Question: at which pressure does the density of LuTaO4 (P-4m2) reach 10.885 g/cm³, within 0.030 g/cm³? Calculations with PBE in CP2K 2026.2 answer it. The accessible settings are limited to 0, 3, 6 and 12 GPa.

The first run, at 0 GPa, gives 10.233 g/cm³.
The result so far is too low. As pressure raises the density, the search moves to 6 GPa, which yields 10.578 g/cm³.
Drawing a straight line through the last two results puts the target near 11.3 GPa. The run at 12 GPa, the nearest setting, gives 10.879 g/cm³.
The target 10.885 g/cm³ is met within the tolerance, and the search ends.